## Finding the biaxial strain in its plane that gives MoSeS (single layer) a target minimum direct gap

We look for the biaxial strain in its plane that brings the minimum direct gap of MoSeS (single layer) to 1.660 eV, with a tolerance of 0.020 eV. Each run uses PBE in GPAW. Only the settings -1, 0, +1 and +2 % are available for runs.

The first run, at 0 %, gives 1.556 eV. The value is below the target. A single run gives no direction, so you try +1 % next and get 1.456 eV. A linear estimate from the last two runs points to about −1.0 %. You take the closest setting, −1 %, and get 1.663 eV. With this result the search is complete.